Tuning the effective electron mass of Zr4HfO10 (I4/mmm) through the biaxial strain in the (001) plane

At which biaxial strain in the (001) plane does the effective electron mass of Zr4HfO10 (I4/mmm) come to 0.794 mₑ, within 0.006 mₑ? This is determined here by calculations with PBEsol, carried out in VASP. Runs can be performed at -2.25, -1.5, -0.75 and 0 %, and at no settings in between.

At -0.75 %, the first calculation gives a value of 0.749 mₑ.

The first value lies below the target, but with only one point the direction is unclear. A second run at -2.25 % gives 0.677 mₑ.

A straight line through the last two runs reaches the target at about +0.19 %. The nearest available setting is 0 %, which gives 0.796 mₑ.

Since this falls within the tolerance, the search is finished.